This section looks for the biaxial strain in the (001) plane that brings the volume per atom of Pb4TeSe2S (C2/m) to 29.12 Å³ within 0.05 Å³. Each run is a PBEsol calculation in VASP. You can pick from -1.5, -0.75, 0, +0.75 and +1.5 %, and no other settings are possible for the runs.

Starting at 0 %, we obtain 28.86 Å³.
It helps to remember that stretching a crystal usually gives it more volume. Our value is too low, so +0.75 % is the next setting on the right side, and it gives 29.11 Å³.
This value is close enough to the target, and we stop after two runs.